At which strain along [010] under uniaxial stress does the density of BaSrHfSnO6 (Pmmm) reach 7.08 g/cm³, within 0.01 g/cm³? To answer this, we ran PBE calculations in the unnamed code. We only have calculations at -1.6, -0.8, 0, +0.8 and +1.6 %, so those are the settings to choose from.

A first calculation at -0.8 % comes out at 7.17 g/cm³. The value so far is too high. Since stretching a crystal usually lowers its density, the next setting to try is +0.8 %, which gives 7.11 g/cm³. Drawing a straight line through the last two results puts the target near +1.60 %. The nearest setting we can use is +1.6 %, with a result of 7.08 g/cm³. That is within the tolerance, so the search stops here.